PBEsol calculations with the unnamed code locate the biaxial strain in the (10-10) plane giving SrBi2O6 (P-31m) a band gap of 1.25 eV (tolerance 0.01 eV). Calculations are available only at 0, +1.5, +3 and +4.5 %.

A first calculation at 0 % yields 1.31 eV.

An end setting was tried first, and its result exceeded the target. Settings on one side are left, so +1.5 % is run next, yielding 1.29 eV.

From a straight line through the last two points, the target lies near +4.5 %. The run at +4.5 %, closest to it, yields 1.22 eV.

Linear estimation puts the target at about +3.2 %. The nearest setting available is +3 %, giving 1.26 eV.

This is within tolerance, and the search ends.

The complete sequence of runs is given in the following table.

```
strain (%)  band gap (eV)
0                    1.31
1.5                  1.29
4.5                  1.22
3                    1.26
```